**The minimum optical phonon frequency of crystals of space group P4mm that contain germanium and a search for a chosen value**

The question here was which of the 10 crystals of space group P4mm that contain germanium reaches a minimum optical phonon frequency of 124.8 cm⁻¹ to within 2.0 cm⁻¹. I used PBEsol in the unnamed code and calculated the candidates one after the other.

For each candidate, the mean nearest-neighbour distance is known from earlier calculations, as shown in the following table.

| candidate | mean nearest-neighbour distance (Å) |
|---|---|
| TiWGe2 | 2.67 |
| Ta2Si3Ge | 2.68 |
| TiTaV2Ge2 | 2.56 |
| TiIrRuGe | 2.62 |
| VIrRuGe | 2.59 |
| Ni2Ir2SiGe | 2.35 |
| ZrTaV2Ge2 | 2.60 |
| TiTaGe2 | 2.64 |
| HfTaV2Ge2 | 2.59 |
| TiMoGe2 | 2.66 |

For crystals of space group P4mm that contain germanium, earlier results suggest that the minimum optical phonon frequency is mostly higher when the mean nearest-neighbour distance is larger. I used this rule to pick candidates.

For TiMoGe2, the first candidate, I got a minimum optical phonon frequency of 132.5 cm⁻¹.

To bring the result down, I went to TiIrRuGe, which has a smaller mean nearest-neighbour distance (2.62 Å). Its result was 93.0 cm⁻¹.

A linear estimate from the last two results pointed to a mean nearest-neighbour distance of about 2.65 Å. I picked TiTaGe2, with 2.64 Å, as the closest remaining crystal and obtained 124.2 cm⁻¹.

That meets the target of 124.8 cm⁻¹ within the tolerance, so this is the crystal I wanted, found after three runs.